## Searching crystals that contain cobalt for a target volume per atom

The aim is to find, among 8 crystals that contain cobalt, one with a volume per atom of 13.47 Å³, to within 0.20 Å³. Candidates are calculated one after another with PBE, using VASP.

Each candidate's mean atomic mass is known beforehand:

```json
[
  {"candidate": "Zr3Co3Si2Ge", "structure": "P-62m", "mean atomic mass (u)": 64.36},
  {"candidate": "Fe2Co", "structure": "Fmmm", "mean atomic mass (u)": 56.87},
  {"candidate": "Mn3Co2Pt5", "structure": "P2/m", "mean atomic mass (u)": 125.81},
  {"candidate": "GaCo2Sn", "structure": "P4/mmm", "mean atomic mass (u)": 76.57},
  {"candidate": "Cr6CoRuN2", "structure": "P4/mmm", "mean atomic mass (u)": 50.00},
  {"candidate": "CoAg2Au", "structure": "Pmm2", "mean atomic mass (u)": 117.91},
  {"candidate": "FeCo2", "structure": "P-3m1", "mean atomic mass (u)": 57.90},
  {"candidate": "Co3NiCu2", "structure": "Cm", "mean atomic mass (u)": 60.43}
]
```

Earlier results for crystals that contain cobalt show that those with a higher mean atomic mass mostly have a larger volume per atom. This guides the choice of the next candidate.

The first candidate is FeCo2, with a volume per atom of 11.20 Å³. That is below the target, so the next candidate has a higher mean atomic mass: Zr3Co3Si2Ge, at 64.36 u. It gives 15.11 Å³. From the last two results, a straight line meets the target at a mean atomic mass of roughly 61.65 u. Among those left, Co3NiCu2 is nearest with 60.43 u, and its result is 11.26 Å³. After three runs, the search ends without a match. The results so far, together with the rule that guided the search, place the wanted mean atomic mass between 60.43 u and 64.36 u, but none of the untried candidates falls in that range. The closest result was that of Zr3Co3Si2Ge, at 15.11 Å³.